Question: which of 10 crystals of space group P-4m2 has a volume per atom of 33.9 Å³, within 0.3 Å³? The volume per atom is calculated for one candidate at a time, with Stillinger-Weber in LAMMPS 22 Jul 2025. Known mean atomic masses of the candidates:

| candidate | mean atomic mass (u) |
|---|---|
| ZnCdTe2 | 108.25 |
| Cd2TeSe | 107.85 |
| Zn6Te5S | 88.53 |
| Zn2TeSe | 84.33 |
| Cd2TeS | 96.12 |
| CdHg3Te4 | 153.07 |
| Zn3CdTe4 | 102.37 |
| HgCdTe2 | 142.05 |
| ZnCd2HgS4 | 77.38 |
| Hg6SeS5 | 120.23 |

Earlier results for crystals of space group P-4m2 show that those with a higher mean atomic mass mostly have a larger volume per atom. This guides the choice.

First candidate: ZnCdTe2, with a volume per atom of 31.1 Å³. The result is below target. Next comes Hg6SeS5, whose mean atomic mass is higher at 120.23 u, and it gives 25.6 Å³. For Hg6SeS5 the value went the wrong way. The mean atomic mass alone does not decide the outcome. To bring the value up, CdHg3Te4 is chosen (mean atomic mass 153.07 u, higher). Result: 33.8 Å³. It meets the target of 33.9 Å³. This is the crystal sought.